Which of the crystals of space group Cm has the wanted formation energy

We look for a crystal among 13 crystals of space group Cm whose formation energy is −0.7621 eV/atom, to within 0.0800 eV/atom. Candidates are calculated one by one with SevenNet-l3i5+D3(BJ) in SevenNet 0.13.0. The mean atomic mass of each candidate is already known and is listed below.

| candidate | mean atomic mass (u) |
|---|---|
| Sc2AlGaSe6 | 66.04 |
| Al5Ga3Sb4As4 | 70.68 |
| Sb6Te6Se2S | 112.41 |
| SiGeN2O | 28.95 |
| Al3InO6 | 29.18 |
| ScAl3N4 | 22.74 |
| Ga3AlN4 | 36.52 |
| Al5In3Sb4As4 | 79.13 |
| MgZn4CdO6 | 41.19 |
| Sc2AlGaS6 | 37.90 |
| Zn5CdTe6 | 100.41 |
| WMoSe2S2 | 83.64 |
| ZrHf3N4Cl4 | 68.71 |

For crystals of space group Cm, earlier results suggest that a higher mean atomic mass usually comes with a higher formation energy, and the search follows this. We start with Al3InO6. Its formation energy is −2.6626 eV/atom. The value lies below the target. The next candidate, Zn5CdTe6, has a higher mean atomic mass of 100.41 u and yields −0.3808 eV/atom. A straight line through the last two results puts the target at a mean atomic mass of about 88.51 u. Of the remaining candidates, WMoSe2S2 comes nearest (83.64 u), and it gives −0.8074 eV/atom. That matches the target of −0.7621 eV/atom, so this crystal is the one sought.